The share of Zr replaced by Sc at which ZrB2 (P6/mmm) reaches a given lattice parameter a

For ZrB2 (P6/mmm), which share of Zr replaced by Sc gives a lattice parameter a of 3.155 Å, within 0.001 Å? Each run is a PBEsol calculation in VASP 6.6.1. The calculations can be done at 0, 33.3, 66.7 and 100 % and at no other setting.

At 100 %, the first run gives 3.128 Å.

A value that is too low at an end setting leaves one direction open. The search takes that direction. 33.3 % gives 3.147 Å.

By a linear estimate the target lies near 5 %. The nearest setting available is 0 %. Result: 3.155 Å.

The target was 3.155 Å. This result is within the tolerance, so the search ends.

For reference, all runs are shown below in order of execution.

| share replaced (%) | a (Å) |
|---|---|
| 100 | 3.128 |
| 33.3 | 3.147 |
| 0 | 3.155 |